Using rev-vdW-DF2 in CP2K 2026.2, I search for the share of Rb replaced by Li at which the mean nearest-neighbour distance of RbI (rock salt) equals 2.98 Å, within 0.03 Å. For this question, I am limited to 0, 25, 50, 75 and 100 %.

My first run is at 50 %. The result is 3.44 Å.

The value so far is too high, but I do not yet know which way to go. A second run at 25 % gives 3.57 Å.

The direction was wrong. On the other side, at 75 %, the value is 3.28 Å.

The last step went the right way but not far enough, so I go further, to 100 %. It gives 3.00 Å.

That is close enough to the target of 2.98 Å, and I stop after four runs.